The aim is to find the biaxial strain in the (001) plane at which Ni2Pd2Si3Ge (Pm) has a density of 7.147 g/cm³, to within 0.006 g/cm³. Calculations use SevenNet-l3i5 in SevenNet 0.13.0. The choice of setting is limited to 0, +1, +2 and +3 %.

At 0 %, the first run gives 7.188 g/cm³.
The value so far is too high. Since stretching a crystal usually lowers its density, the next setting is +2 %. It gives 7.109 g/cm³.
A linear estimate from the last two runs puts the target near +1.0 %. We run at +1 %, the closest setting, and get 7.150 g/cm³.
This is within the tolerance, so the search ends.